Runs with WC in SIESTA 5.4.2 are used to find the biaxial strain in the (0001) plane that brings the effective electron mass of SiC (P6_3mc) to 0.399 mₑ, within 0.004 mₑ. Relaxation of the structures was done separately, with PBEsol. The choice is limited to 0, +1.5, +3 and +4.5 %, since runs are possible only there.

A first run at +4.5 % yields 0.386 mₑ. Too low at the end of the range: the first run leaves only one side to search. Running +1.5 % next gives 0.450 mₑ. The target lies between the results at +1.5 % and +4.5 %, so the next run is at +3 %, between them. It gives 0.396 mₑ. The result is within the tolerance, and no further run is needed.